Here the question is which of 13 crystals of space group I-4m2 reaches an elastic constant C13 of 143.83 GPa, within 4.00 GPa. We answer it by calculating one candidate after another with PBEsol in VASP 6.6.1. Previous calculations fix the mean nearest-neighbour distance of every candidate. The table below gathers these results.

| candidate | mean nearest-neighbour distance (Å) |
|---|---|
| Zr2SiGeO8 | 1.764 |
| SrCuPdGe2 | 2.651 |
| Mg3Te2S | 2.633 |
| Ga2InAs3 | 2.492 |
| ScAl2N3 | 1.942 |
| AlIn2AsN2 | 2.149 |
| Be4CdTe5 | 2.477 |
| CaCoNiGe2 | 2.479 |
| AlIn2As2P | 2.511 |
| Sc2AlN3 | 2.012 |
| Ga3In2SbAs4 | 2.542 |
| TiSiO4 | 1.799 |
| Ga2InAs2P | 2.451 |

The search draws on a trend among crystals of space group I-4m2: in earlier results, those with a larger mean nearest-neighbour distance mostly show a lower elastic constant C13. The first candidate is CaCoNiGe2, and its elastic constant C13 is 78.92 GPa. That is too low, so the next candidate has a smaller mean nearest-neighbour distance: ScAl2N3, at 1.942 Å. It gives 149.21 GPa. A linear estimate calls for a mean nearest-neighbour distance of about 1.983 Å. The nearest candidate still untried is Sc2AlN3, at 2.012 Å, and its result is 141.56 GPa. This crystal is the one the search looks for, so the search ends.